The aim is to find, among 11 crystals that contain sulfur, one with a formation energy of -1.31 eV/atom, within 0.05 eV/atom. Candidates are calculated one by one with PBEsol in VASP.

Each candidate's volume per atom is already known from earlier calculations, as listed below.

```
candidate    structure  volume per atom (Å³)
Nb2GeS            Imm2                  16.2
MnCu2SnS4        I-42m                  19.6
AgS4I           I4_1/a                  26.4
CdBiS2I           C2/m                  26.1
Ba3P2S8          P-3m1                  24.6
CsInS2          I4/mcm                  29.3
K2Hg3Pb2S8          C2                  28.4
Cd5HgS6             Pm                  24.9
KHSO4           P2_1/c                  14.2
Zr2HfTiS2O6         C2                  16.3
KInP2S7             C2                  24.7
```

Earlier results for crystals that contain sulfur suggest that a larger volume per atom usually comes with a higher formation energy. The search uses this. K2Hg3Pb2S8 comes first. Its formation energy is -0.38 eV/atom. Too high. Next comes Ba3P2S8, with a smaller volume per atom of 24.6 Å³. Result: -1.32 eV/atom. A match. Search finished after two runs.